Which strain along [11-20] under uniaxial stress yields the wanted uniaxial stress in ReW3Se8 (P-6m2)

Which strain along [11-20] under uniaxial stress gives ReW3Se8 (P-6m2) a uniaxial stress of 1.016 GPa? A deviation of up to 0.200 GPa is accepted. The uniaxial stress is calculated with PBE+D3(BJ) in the unnamed plane-wave code. Runs are possible only at -1.6, -0.8, +0.8 and +1.6 %.

We start at +1.6 % and get 1.915 GPa.

Current value: too high. Because more stretching needs more tensile stress, we move to -0.8 %. Result: -1.167 GPa.

The linear estimate from the last two runs is about +0.90 %. We take +0.8 %, the nearest available, and obtain 1.065 GPa.

That is within the tolerance, so no further run is needed. Total: three runs.